This section determines the number of layers at which the electron affinity of HfSe2 (CdI2 type) reaches 5.115 eV, within 0.007 eV, using r2SCAN+rVV10 calculations in VASP. The geometries used here come from an earlier relaxation with PBE+D3(BJ). Runs can be carried out at 1, 2, 3 and 4 layers, and at no other setting.

At 3 layers, the initial run gives 5.098 eV. The result lies below the target. Since one run alone does not indicate the direction, a second run follows at 2 layers, giving 5.060 eV. The direction was wrong. A run on the other side, at 4 layers, yields 5.117 eV. The setting 4 layers satisfies the target, giving 5.117 eV. In total, three runs were made.